This search goes through 8 crystals of two elements to find one with a minimum direct gap of 1.279 eV, within 0.200 eV. The minimum direct gap is calculated with G0W0@PBEsol in VASP, one candidate at a time. One detail to keep in mind is that the crystal structures were relaxed with rev-vdW-DF2 before these calculations were made. As a starting point, the known mean atomic mass of every candidate is listed in the table below.

```
candidate,mean atomic mass (u)
BN (zinc blende),12.41
CdCl2 (R-3m),61.10
GaN (P6_3/mmc),41.87
PbCl2 (P6_3mc),92.70
WTe2 (P6_3/mmc),146.35
BN (P6_3/mmc),12.41
AlN (P6_3/mmc),20.49
GeSe (Pnma),75.80
```

What do earlier results for crystals of two elements tell us? Mostly, a higher mean atomic mass goes together with a smaller minimum direct gap, and we will let this guide the choice.

As a first try, CdCl2 gives 5.455 eV. Because the result is too high, we choose WTe2, whose mean atomic mass of 146.35 u is higher. Its result is 1.306 eV. That value is close enough to the target of 1.279 eV, and this crystal is the one the search was after. It took two runs.